Screening crystals of space group I4/mmm for a chosen value of mean nearest-neighbour distance

The task is to find which of 13 crystals of space group I4/mmm has a mean nearest-neighbour distance of 2.61 Å, within 0.05 Å. The mean nearest-neighbour distance is calculated for one candidate at a time, with PBE+D3(BJ) in VASP 6.6.1. What we know beforehand is the mean atomic mass of every candidate, listed here:

| candidate | mean atomic mass (u) |
|---|---|
| Ca4BiI5 | 100 |
| Zn2Sn3S5 | 65 |
| WP2 | 82 |
| Rb2Na2Br2O | 56 |
| Sr2CuBr2O2 | 62 |
| NaSn2 | 87 |
| Hf2Te2C | 125 |
| LiCuO | 29 |
| Ca4AsI5 | 87 |
| TiF4 | 25 |
| Ca4SbI5 | 92 |
| Na2HgO2 | 56 |
| Ca4PI5 | 83 |

Earlier results for crystals of space group I4/mmm show that those with a higher mean atomic mass mostly have a larger mean nearest-neighbour distance, and we use this to guide the choice of the next candidate.

Beginning with Sr2CuBr2O2, we find a mean nearest-neighbour distance of 2.48 Å. That is too low, so the next candidate should have a higher mean atomic mass: Zn2Sn3S5, with 65 u, which gives 2.51 Å. The value is too low. A higher mean atomic mass should help, so we take WP2, whose mean atomic mass is 82 u, and obtain 2.58 Å. The search is thus finished after three runs, since this crystal is the one we set out to find.